The question was at which biaxial strain in the (0001) plane the mean nearest-neighbour distance of Al2Ga3InN6 (P3m1) would come to 1.9206 Å, with a tolerance of 0.0008 Å. Calculations with PBEsol in VASP were used to answer it. Runs could be carried out only at -2.25, -1.5, -0.75 and 0 %.

The search began with a run at 0 % and a result of 1.9370 Å. Because stretching a crystal usually moves its atoms apart, a value that was too high pointed towards -1.5 %. The run at -1.5 % gave 1.9268 Å.

Drawing a straight line through the last two results gave about -2.41 % for the target. The run at -2.25 %, the nearest possible setting, gave 1.9207 Å. This was close enough to the target, and we stopped the search at that point.